For WMoSe2S2 (P-6m2), the biaxial strain in the (0001) plane that gives a minimum direct gap of 1.23 eV, within 0.02 eV, is sought with rev-vdW-DF2 calculations in CP2K. Available settings for runs: -3.6, -2.4, -1.2 and 0 %, and none in between.

The search starts at 0 % and gets 1.05 eV.

The first run used the extreme setting and gave a value that is too low, so only settings on one side remain. The next is -1.2 %, which gives 1.22 eV.

This is within tolerance of the target, 1.23 eV, and the search ends after two runs.